The question is which of 10 crystals that contain carbon has a mean nearest-neighbour distance of 2.0688 Å, within 0.0100 Å. The mean nearest-neighbour distance is calculated with LDA in GPAW, one candidate at a time. For all candidates, the mean atomic mass is known beforehand:

| candidate | mean atomic mass (u) |
|---|---|
| CdCO3 (R-3c) | 34.48 |
| TaNbC2 (P4/mmm) | 74.47 |
| YC2 (P6/mmm) | 37.64 |
| Nb2PC (P6_3/mmc) | 57.20 |
| Zn3SiGe2C3S3 (P31m) | 41.81 |
| Zr2Cr2SiC3 (P3m1) | 43.82 |
| PbC (R-3m) | 109.61 |
| Nb6C5 (C2/m) | 56.14 |
| CrMoC2 (P-3m1) | 42.99 |
| ZrSiC2 (P3m1) | 35.83 |

To pick the next candidate, it helps that earlier results for crystals that contain carbon show the mean nearest-neighbour distance mostly rising with the mean atomic mass: a higher mean atomic mass tends to mean a larger mean nearest-neighbour distance.

A first run on TaNbC2 yields 2.2000 Å. Too high. Moving to a lower mean atomic mass, the next candidate is Nb2PC at 57.20 u, giving 2.2808 Å. That moved away from the target for Nb2PC, so the rule based on mean atomic mass clearly has limits. With the last result too high, ZrSiC2 follows (mean atomic mass 35.83 u, which is lower), and it gives 1.9655 Å. Drawing a straight line through the last two points, the target sits near a mean atomic mass of 42.83 u. The closest remaining candidate is CrMoC2 at 42.99 u, which gives 2.0681 Å. This crystal matches 2.0688 Å within tolerance, which ends the search.